## Si4Ge3C (Pm): reaching a target density by varying the strain along [001] under uniaxial stress

The density of Si4Ge3C (Pm) depends on the strain along [001] under uniaxial stress. We look for the strain along [001] under uniaxial stress that gives 3.720 g/cm³, within 0.005 g/cm³. For this we run PBE calculations in GPAW 26.7.0. Settings in between cannot be run. The allowed settings are 0, +1.2, +2.4 and +3.6 %.

We start at 0 %. The result is 3.755 g/cm³. So far the result is too high. Since stretching a crystal usually lowers its density, we move to +1.2 %. The result is 3.723 g/cm³. The value lies within the tolerance. We stop after two runs.